### Adjusting uniaxial strain along z to reach a target volume per atom in WC (P-6m2)

For WC (P-6m2), the uniaxial strain along z is varied until the volume per atom comes to 10.50 Å³ within 0.02 Å³, with each run calculated by PBEsol in the unnamed plane-wave code. Runs are possible only at the following settings: -3, -2.5, -2, -1.5, -1, -0.5, 0, +0.5, +1, +1.5, +2 and +3 %.

At 0 %, the first result is 10.29 Å³. The value so far is too low. Because stretching a crystal usually gives it more volume, the next run uses +2 %, which gives 10.49 Å³. Here the result falls within the tolerance around the target 10.50 Å³, and the search ends.